Search for the biaxial strain in the (001) plane at which AlGa4As5 (I-4) reaches a target minimum direct gap

The biaxial strain in the (001) plane at which the minimum direct gap of AlGa4As5 (I-4) equals 1.59 eV within 0.01 eV is sought. Calculations are carried out with HSE06 in VASP. The geometries are those obtained from an earlier relaxation with PBEsol. Runs are restricted to the settings -2.4, -1.6, -0.8 and 0 %.

A first calculation at -2.4 % yields 1.70 eV. With the first run made at a limit of the range and its value too high, settings on only one side are left for consideration. -0.8 % is selected next. The result is 1.63 eV. The last two runs are joined by a straight line, which meets the target at roughly +0.11 %. A run at 0 %, the nearest available setting, yields 1.59 eV. The target is thereby met within the tolerance, so no further runs are made.